This search looks for the biaxial strain in the (001) plane at which the volume per atom of Ba2YNbO6 (Fm-3m) comes to 15.480 Å³, to within 0.030 Å³. PET-OMAD-S calculations, run in UPET 0.3.1. We can compute at 0, +0.8, +1.6 and +2.4 %, and at no setting in between.

The first calculation, at 0 %, returns 14.908 Å³.

As stretching a crystal usually gives it more volume, a value that is too low calls for a step toward +0.8 %. That run gives 15.089 Å³.

Straight-line estimate: +2.53 %. Next run at +2.4 %, the nearest available, returns 15.461 Å³.

The target is met within tolerance after three runs. No further runs.